Calculations with PBE in VASP serve to determine the strain along [1-100] under uniaxial stress at which Ge5SnN8 (R-3m) reaches a minimum direct gap of 1.026 eV, within 0.007 eV. Calculations can be carried out only at the following settings: -1, 0, +1 and +2 %.

The first run, at -1 %, gives 1.046 eV. With the first run at the end of the available range and its result too high, all remaining candidates lie on one side. 0 % is tried next and gives 1.029 eV. This meets the target of 1.026 eV within the tolerance, and no further runs are needed after two runs.